Matching a required minimum direct gap within a set of crystals of two elements

The task is to pick out, from 10 crystals of two elements, a crystal whose minimum direct gap is 2.45 eV within 0.20 eV. Candidates are run one after another with HSE06 in the unnamed code. Table of volumes per atom for the candidates, taken from earlier calculations:

| candidate | structure | volume per atom (Å³) |
|---|---|---|
| GeO2 | rutile | 9.3 |
| Sc2S3 | C2/m | 21.3 |
| Sc2Se3 | C2/m | 24.3 |
| BeO | P4_2/mnm | 7.1 |
| InCl | Cmcm | 31.2 |
| Sc2O3 | C2/m | 12.0 |
| TeO2 | P4_12_12 | 15.4 |
| SnTe | R3m | 32.8 |
| Cu3As | ReO3 type | 24.2 |
| GeO2 | P4_12_12 | 15.6 |

For crystals of two elements, a larger volume per atom has mostly gone with a smaller minimum direct gap in earlier results. This guides the choice here.

1. Began with Sc2O3 and got 5.76 eV.
2. Too high, so next a crystal with a larger volume per atom: Cu3As (volume per atom 24.2 Å³), which gives 1.72 eV.
3. From a linear estimate the target should lie at a volume per atom of about 22.0 Å³. The nearest candidate still untried is Sc2S3, at 21.3 Å³, which gives 2.32 eV.

This is the crystal sought (target 2.45 eV). Search stopped after three runs.